It is to be determined at which biaxial strain in the (001) plane a volume per atom of 32.258 Å³ ± 0.100 Å³ is obtained for K2TiHgTe4 (I-42m). PBE calculations are run in GPAW for this. Runs can be performed at the following settings only: -4.5, -3, -1.5 and 0 %.

A first run at 0 % gives 34.462 Å³. Because stretching a crystal usually gives it more volume, a value that is too high indicates on which side the next setting should lie. The setting -1.5 % was taken and yielded 33.692 Å³. Linear estimation from the last two runs points to about -4.3 %, so -4.5 % is used as the nearest setting. This yields 32.242 Å³. The result lies close enough to the target, and no further runs are needed. In total, three runs were made.